I looked for a crystal among 10 crystals of space group Pmmm that contain selenium with a Young's modulus of 49.95 GPa, within 1.00 GPa, calculating the Young's modulus for one candidate at a time with PET-OMat-S in UPET.

From earlier calculations, I have the following values of volume per atom for the candidates.

```
candidate     volume per atom (Å³)
Sn2Pb2TeSe2S                  29.6
Ge2Sn2TeSe3                   26.6
CdPb3Te3Se                    32.4
Sc2ZrAs2Se2                   22.8
Cd2Sn2TeSe3                   27.1
Pb4TeSe2S                     30.6
Mg3CdTe2Se2                   24.6
Mg2Cd2Te3Se                   26.6
SnPb3TeSe2S                   30.0
Mg3HgTe2Se2                   25.0
```

Among crystals of space group Pmmm that contain selenium, a larger volume per atom has mostly gone with a lower Young's modulus in earlier results, and I chose candidates accordingly.

1. Starting with Cd2Sn2TeSe3, I obtain 59.87 GPa.
2. Because this is too high, I picked Sn2Pb2TeSe2S next, with a larger volume per atom (29.6 Å³). The calculation yields 56.29 GPa.
3. To bring the result down, I turned to Pb4TeSe2S, which has a larger volume per atom of 30.6 Å³. Its result is 55.77 GPa.
4. Since the result exceeds the target, the next candidate has a larger volume per atom. I took CdPb3Te3Se (32.4 Å³) and obtained 49.74 GPa.

The search therefore ends here, with this crystal as the one sought.